My question here is simple: what biaxial strain in the (0001) plane brings the minimum direct gap of GaPO4 (P3_121) to 6.87 eV, give or take 0.01 eV? To find out, I ran HSE06@PBE calculations in GPAW. The geometries were relaxed beforehand, using LDA. The settings available to me were limited to 0, +1.2, +2.4 and +3.6 %.

I began with 0 %, which gives 6.90 eV. At the edge of the available range, the first setting gives a value above the target. The search is thus restricted to one side. Setting +2.4 % is tried next and yields 6.84 eV. Fitting a straight line to the last two runs points to about +1.2 %. The nearest setting, +1.2 %, gives 6.87 eV. This falls within the tolerance, and I stopped there.